We want an isotopically pure lattice thermal conductivity at 300 K of 23.0 W/(m K) for MgCO3 (R-3c), within 0.3 W/(m K). The setting to change is the pressure. All runs are PBEsol calculations in VASP. We can only run the calculation at 0, 3, 6 and 9 GPa. No other settings are available.

Our first calculation is at 0 GPa. It yields 16.2 W/(m K).

The first run already sat at an end of the range and came out too low. So the search can only move in one direction. We try 6 GPa next. It gives 20.8 W/(m K).

A linear estimate puts the target at about 8.9 GPa. We choose the nearest setting, 9 GPa. The run gives 22.9 W/(m K).

That is close enough. 9 GPa gives 22.9 W/(m K), which matches the target of 23.0 W/(m K).